For KSbO3 (Pnma), we search for the biaxial strain in the (100) plane that gives a mean nearest-neighbour distance of 2.1539 Å within 0.0030 Å. The runs use PBEsol in VASP. Calculations are available only at -2.4, -1.2, 0, +1.2 and +2.4 %.

Run one uses 0 % and gives 2.1342 Å. The value so far is too low. Since stretching a crystal usually moves its atoms apart, the next run uses +1.2 %. It gives 2.1448 Å.

A straight line through the last two runs reaches the target at about +2.2 %. The nearest available setting is +2.4 %. It gives 2.1549 Å. It matches the target of 2.1539 Å within the tolerance. No further runs are needed.

All runs described above are listed below in order.

| strain (%) | mean nearest-neighbour distance (Å) |
|---|---|
| 0 | 2.1342 |
| 1.2 | 2.1448 |
| 2.4 | 2.1549 |